Finding the thickness of a film with (001) faces that gives SiO2 (rutile) the wanted minimum direct gap

Goal: find the thickness of a film with (001) faces at which the minimum direct gap of SiO2 (rutile) is 2.381 eV, give or take 0.010 eV. The calculations are done with LDA in GPAW. These calculations start from structures that had already been relaxed with r2SCAN. The available settings are 4, 6.7, 9.4 and 12.1 Å, and no others can be run.

Starting at 6.7 Å, we get 2.510 eV. The value is too high, but one run does not show the direction. We try 9.4 Å next and get 2.588 eV. That moved away from the target, so we switch to the other side and try 4 Å. The result is 2.376 eV. That lands within the tolerance, so we are done after three runs.